Exercise: searching crystals that contain copper for a wanted longitudinal speed of sound

The task is to find, among 12 crystals that contain copper, a crystal whose longitudinal speed of sound is 4.828 km/s. A deviation of 0.070 km/s is allowed. The calculations use EAM in LAMMPS 22 Jul 2025, one crystal after another. For every candidate we already know the mean atomic mass. The table gives it.

```
candidate,mean atomic mass (u)
Co3NiCu2 (Cm),60.43
Co3Ni4Cu (P2/m),59.39
CoNiCu (I4mm),60.39
CoCu2Pt (Pmmm),95.28
Cu2AgPt (C2/m),107.51
Fe5Cu3 (R-3m),58.73
CoNi2Cu (C2/m),59.97
CoNi2Cu (R3m),59.97
CuAg (WC type),85.71
Al5Cu (Pmmn),33.08
Cu6AuPd (Fm-3m),85.58
Cu6Pt (R-3m),82.34
```

Among crystals that contain copper, a higher mean atomic mass mostly goes with a lower longitudinal speed of sound. This is known from earlier results, and it guides our choice. The first candidate is CoNi2Cu (R3m). Its longitudinal speed of sound comes out as 5.415 km/s. Too high. We move to a higher mean atomic mass and choose Cu6Pt (82.34 u). This gives 4.146 km/s. The result lies below the target. So we turn to Co3NiCu2, which has a lower mean atomic mass of 60.43 u. Its value is 5.201 km/s. Summary of the search. Lower bound on the mean atomic mass: 60.43 u. Upper bound: 82.34 u. Both bounds follow from the results so far and the search rule. Untried candidates in this range: none. Closest result: Co3NiCu2, with 5.201 km/s.